### Which of the films with (11-20) faces has the surface energy we are after?

In this exercise, we search 12 films with (11-20) faces for one with a surface energy of 1.905 J/m², to within 0.050 J/m². Each candidate is calculated separately with PET-OMat-S+D3(BJ) in UPET.

The table below lists the mean nearest-neighbour distance for each candidate, taken from earlier calculations.

| candidate | crystal structure | film | mean nearest-neighbour distance (Å) |
|---|---|---|---|
| BeO(11-20) | wurtzite | 6.7 Å | 1.59 |
| ZnHgO2(11-20) | P3m1 | 10.0 Å | 1.99 |
| CdTe(11-20) | wurtzite | 9.3 Å | 2.79 |
| Ga3AsP2(11-20) | P3m1 | 3.9 Å | 2.33 |
| Ca2IN(11-20) | R-3m | 5.6 Å | 2.54 |
| Zn4SeS3(11-20) | P3m1 | 5.7 Å | 2.30 |
| BaSrO2(11-20) | R-3m | 7.6 Å | 2.42 |
| ZnCd3Te2Se2(11-20) | P3m1 | 4.4 Å | 2.60 |
| Ca2TeSe(11-20) | R3m | 9.5 Å | 2.82 |
| Y2Ni2SiTe(11-20) | R3m | 6.4 Å | 2.51 |
| LaLuO3(11-20) | P3m1 | 5.6 Å | 2.17 |
| HgZnTe2(11-20) | R3m | 4.4 Å | 2.64 |

Earlier results for films with (11-20) faces show that those with a larger mean nearest-neighbour distance mostly have a lower surface energy. We use this to guide the choice.

The first candidate is LaLuO3(11-20), and its surface energy comes out as 1.418 J/m². The value is too low, so we choose ZnHgO2(11-20), which has a smaller mean nearest-neighbour distance of 1.99 Å. The calculation gives 0.551 J/m². ZnHgO2(11-20) does not follow the rule of thumb and moves us away from the target. The mean nearest-neighbour distance is only a rough guide, so we carry on. We need a higher result, which points to a smaller mean nearest-neighbour distance. BeO(11-20), with 1.59 Å, gives 1.916 J/m². This lies within the tolerance of the target, so we have found our crystal.